For K2AgSbBr6 (Fm-3m), the pressure is sought at which the density equals 3.93 g/cm³ within 0.02 g/cm³. All runs use r2SCAN in VASP. Of all possible settings, only 0, 1, 2, 3 and 4 GPa are covered by calculations.

At 0 GPa, the starting point, the result is 3.79 g/cm³. The value so far is too low. Since pressure raises the density, the next setting is 1 GPa, on the side this points to. It gives 3.93 g/cm³. With that, the result lies within the tolerance, and the search stops after two runs.